The aim is to determine the biaxial strain in the (10-10) plane for which NaZr2BiO6 (R3) attains a minimum direct gap of 3.352 eV, within a tolerance of 0.020 eV. The calculations are carried out in the unnamed plane-wave code with PBEsol. Calculations are available only at the following settings: -2, -1, 0, +1 and +2 %.

The first run, at 0 %, gives 3.253 eV.

As the result falls short of the target and the direction of change is not yet known, a further run follows at −1 %, giving 3.160 eV.

A linear estimate based on the last two results places the target near +1.1 %. The closest setting that can be used is +1 %, and it yields 3.343 eV.

This lies within the tolerance around the target of 3.352 eV, and the search ends after three runs.